For CuAuSn2 (P-31m), the strain along [1-100] under uniaxial stress is varied until the volume per atom reaches 20.54 Å³ within 0.01 Å³. All runs use PBEsol in VASP 6.6.1. The set of permitted settings is limited to -1.2, 0, +1.2 and +2.4 %.

At 0 %, the first run yields 20.48 Å³.

The result is too low, and because stretching a crystal usually gives it more volume, the search moves to +1.2 %. This run gives 20.54 Å³. The target of 20.54 Å³ is met within the tolerance after two runs.